The question addressed is at which shear strain between [100] and [001] the band gap of Ge2SeS (Pmn2_1) reaches 0.93 eV, within 0.01 eV. This is answered by rVV10 calculations in the unnamed code. For this question, results can be obtained at 0, +1.2, +2.4 and +3.6 % only.

A first run was made at 0 %, giving 1.02 eV.
Since the first run, at an extreme setting, gave a value that was too high, the settings on one side only are left. The next run is made with +1.2 %, giving 0.98 eV.
The linear estimate based on the last two runs is about +2.7 %. Since +2.4 % is the nearest available setting, it was chosen, giving 0.93 eV.
This agrees with the target of 0.93 eV within the tolerance. The search is therefore completed, after three runs.